Among 14 crystals with the Heusler structure, which one reaches an elastic constant C44 of 40.6 GPa, to within 3.0 GPa? Candidates are calculated one by one with PBEsol in Quantum ESPRESSO. Earlier calculations already give the mean nearest-neighbour distance for every candidate. These values are collected in the following table.

| candidate | mean nearest-neighbour distance (Å) |
|---|---|
| TaGaNi2 | 2.5555 |
| TiAlNi2 | 2.5226 |
| LiAl2Ru | 2.5880 |
| V2RuW | 2.6042 |
| LiGa2Ru | 2.5897 |
| LiAl2Ir | 2.5936 |
| Ni2AgSn | 2.6347 |
| LiIn2Ru | 2.7796 |
| TiAlAu2 | 2.7591 |
| AlGaRu2 | 2.5822 |
| TiNi2Sn | 2.6147 |
| MgScAu2 | 2.8578 |
| TiTaMo2 | 2.7375 |
| YAu2Sn | 2.9966 |

The choice is guided by earlier results for crystals with the Heusler structure. In these, crystals with a larger mean nearest-neighbour distance mostly have a lower elastic constant C44. The first candidate is Ni2AgSn, and its elastic constant C44 comes out as 84.3 GPa. Above target. The next choice is MgScAu2, with a larger mean nearest-neighbour distance of 2.8578 Å, giving 55.6 GPa. A straight line through the last two results puts the target at a mean nearest-neighbour distance of about 2.9744 Å. Of those left, YAu2Sn comes nearest (2.9966 Å). It gives 39.0 GPa. This is the crystal that was looked for, so the search ends here.